Using VASP with r2SCAN, we calculate the net spin moment per atom of one candidate at a time until one of the 11 films with (100) faces comes within 0.07 μB of 0.67 μB. The crystal structures were relaxed beforehand with a different method, PBEsol.

For each candidate, the density of states near the Fermi level is known from previous calculations. We list these values first.

| candidate | crystal structure | film | DOS within 0.2 eV of the Fermi level (states/eV per atom) |
|---|---|---|---|
| Fe3NiP2(100) | Pmn2_1 | 7.0 Å | 0.575 |
| CoPdGe(100) | P4/nmm | 7.1 Å | 0.549 |
| FeCoNi(100) | I4mm | 4.9 Å | 0.923 |
| CoRuSi2(100) | P2_1 | 9.1 Å | 0.409 |
| MgMnGe(100) | P4/nmm | 9.6 Å | 0.488 |
| VPt3(100) | I4/mmm | 7.7 Å | 0.910 |
| FeNi2Pd2Pt(100) | C2 | 6.5 Å | 0.867 |
| FeCo8(100) | I4/mmm | 7.4 Å | 0.940 |
| CaCo2P2(100) | I4/mmm | 7.6 Å | 0.484 |
| EuRh2As2(100) | I4/mmm | 4.0 Å | 1.075 |
| Co2C(100) | Pnnm | 10.8 Å | 0.670 |

Earlier results for films with (100) faces suggest a trend: a higher density of states near the Fermi level usually comes with a larger net spin moment per atom. The choice of candidates follows this trend.

1. The search starts at CaCo2P2(100), and the net spin moment per atom we obtain is 0.00 μB.
2. The result is below the target, so the next candidate should have a higher density of states near the Fermi level. We take Co2C(100), whose density of states near the Fermi level is 0.670 states/eV per atom, and get 0.35 μB.
3. Drawing a straight line through the two latest results, we expect the target at a density of states near the Fermi level of about 0.840 states/eV per atom. We take FeNi2Pd2Pt(100), at 0.867 states/eV per atom, and obtain 1.00 μB.

After three runs, the search ends without a match. The results so far, together with the rule that guided the search, place the wanted crystal at a density of states near the Fermi level between 0.670 states/eV per atom and 0.867 states/eV per atom, but none of the untried candidates falls in that range. The closest result was that of Co2C(100), at 0.35 μB.